### Finding the biaxial strain in the (010) plane that gives MgAl2O4 (Imma) a chosen band gap

Calculations with PBE+D3(BJ) in VASP 6.6.1 are used to find the biaxial strain in the (010) plane at which the band gap of MgAl2O4 (Imma) comes to 4.24 eV, within 0.02 eV. All structures used here had first been relaxed with PBE. Calculations can be run only at the settings -1.2, 0, +1.2 and +2.4 %, so the answer has to be taken from among these values.

The result of the first run, at 0 %, is 4.54 eV. This is too high. With only one run, the direction is not yet known, so a second run is made at −1.2 %. It gives 4.66 eV. A linear estimate from the last two results places the target near +3.0 %, so the next run is at +2.4 %, the closest setting. It gives 4.24 eV. This meets the target of 4.24 eV within the tolerance, and no further runs are needed.